### A search through crystals that contain germanium for a specific band gap

The question is which of 16 crystals that contain germanium has a band gap of 3.457 eV, within 0.200 eV. The band gap is calculated with PBE in CP2K, one candidate at a time. The crystal structures were relaxed beforehand with r2SCAN, not with the method used for these values. Here are the candidates with their mean atomic mass, which is known beforehand.

\begin{tabular}{lrr}
\hline
candidate & structure & mean atomic mass (u) \\
\hline
Zr2SiGeO8 & Imm2 & 34.26 \\
MoGe2 & Pnma & 80.40 \\
TaWSi2Ge2 & P4mm & 94.37 \\
Ba2CdGeO5 & Pmm2 & 59.97 \\
Si3Ge3N8 & P31c & 29.59 \\
Ge2SnPb2C & I-4m2 & 115.06 \\
Mg2HfGeO6 & R3 & 39.57 \\
Mg2TiGeO6 & Cc & 26.51 \\
Y2Ge2O7 & Fd-3m & 39.55 \\
GeO2 & Fd-3m & 34.88 \\
SiGe3O8 & C2 & 31.16 \\
Si2GeSnO8 & P3 & 31.29 \\
Tl6SiGeF14 & Cmmm & 72.41 \\
Si6GeSnO16 & C2 & 25.66 \\
MgGe2TeO6 & Fm-3m & 39.32 \\
ZrHfSiGe & Pmm2 & 92.61 \\
\hline
\end{tabular}

What helps in picking candidates is that, for crystals that contain germanium, earlier results mostly pair a higher mean atomic mass with a smaller band gap.

1. I started with TaWSi2Ge2, which gives 0.000 eV.
2. We are below the target, so I chose GeO2, which has a lower mean atomic mass (34.88 u). The calculation gives 2.895 eV.
3. That is too low, so the next candidate should have a lower mean atomic mass: Si6GeSnO16, with 25.66 u. It gives 4.155 eV.
4. A straight line through the last two results puts the target at a mean atomic mass of about 30.77 u. Of the remaining candidates, SiGe3O8 comes nearest (31.16 u), and it gives 3.884 eV.
5. Too high. A higher mean atomic mass should help, so Zr2SiGeO8 is next, with a mean atomic mass of 34.26 u, and it gives 2.402 eV.
6. Too low. A lower mean atomic mass should help, so Si2GeSnO8 is next, with a mean atomic mass of 31.29 u, and it gives 3.592 eV.

So this crystal is the one, found after six runs.